Among 12 crystals that contain zinc, I look for one whose band gap is 0.7 eV within 0.1 eV. Each candidate gets its own rSCAN calculation in VASP. I took the structures from an earlier relaxation with r2SCAN.

The mean atomic mass of all candidates is known beforehand. It is given in the following table.

| candidate | structure | mean atomic mass (u) |
|---|---|---|
| MgZr2ZnO6 | Cm | 37 |
| Zn5HgTe6 | Pm | 108 |
| Ba2ZnN2 | I4/mmm | 74 |
| NaZnSb | P4/nmm | 70 |
| NaZnP | P4/nmm | 40 |
| ZnCd2Te3 | Pm | 112 |
| ZnCdPb10Te12 | C2/m | 158 |
| Zn4CdO5 | I-4m2 | 45 |
| ZnS | P6_3mc | 49 |
| Zn2Sn2Sb3P | C2 | 96 |
| V2Zn2O7 | C2/m | 31 |
| MgZn3O4 | Pc | 36 |

Earlier results for crystals that contain zinc show that those with a higher mean atomic mass mostly have a smaller value of band gap. I use this to choose the next candidate.

First I calculate Zn2Sn2Sb3P and get 0.2 eV. Below the target. A crystal with a lower mean atomic mass comes next, Ba2ZnN2 with 74 u, giving 0.7 eV. This is the crystal I was looking for, so the search ends here.